We calculate the volume per atom of SiC (zinc blende) with PBE in GPAW at several values of the strain along [001] under uniaxial stress until it equals 10.516 Å³ within 0.008 Å³. Only the settings -1, 0, +1 and +2 % are available for runs.

At 0 %: 10.566 Å³.

Stretching a crystal usually gives it more volume. With the value too high, the search moves to −1 %, which gives 10.514 Å³.

This lies within the tolerance. Done after two runs.